Finding the right strain along [100] under uniaxial stress for a chosen volume per atom in Ti2GeO6 (C222)

The goal is a volume per atom of 18.895 Å³ for Ti2GeO6 (C222), give or take 0.008 Å³. The question is what strain along [100] under uniaxial stress gets there. We use PBEsol calculations in VASP 6.6.1 to find out. Runs were possible at a fixed set of settings only. These were -1.2, 0, +1.2 and +2.4 %.

The first run is at 0 %. It gives 18.802 Å³.

The current value is too low. Here the physics helps, since stretching a crystal usually gives it more volume. The next setting is therefore +2.4 %. It gives 18.898 Å³. That meets the target of 18.895 Å³, so the search is over.